Here is a search problem. Which of these 10 crystals of two elements has a volume per atom of 11.03 Å³ to within 0.50 Å³? We answer it with VASP 6.6.1 at the vdW-DF2 level, one candidate after another.

To guide the choice, we use the mean atomic mass, which is known for all candidates:

```
candidate     structure  mean atomic mass (u)
NbIr             P4/mmm                   143
CdO           rock salt                    64
Li2Se      antifluorite                    31
BaO           rock salt                    77
BN          zinc blende                    12
BAs         zinc blende                    43
GaP         zinc blende                    50
ZnS            wurtzite                    49
BaS           rock salt                    85
TiC             WC type                    30
```

This trend holds for crystals of two elements in earlier results: a higher mean atomic mass mostly comes with a larger volume per atom. It helps us decide which candidate to try.

1. First up is BN, with a result of 6.11 Å³.
2. This is too low, so a crystal with a higher mean atomic mass is chosen next: Li2Se, with a mean atomic mass of 31 u. It gives 18.83 Å³.
3. The last two results define a straight line that meets the target at a mean atomic mass of around 19 u. The nearest remaining crystal is TiC (30 u), which gives 11.38 Å³.

The result is close enough, so the search can stop here with this crystal.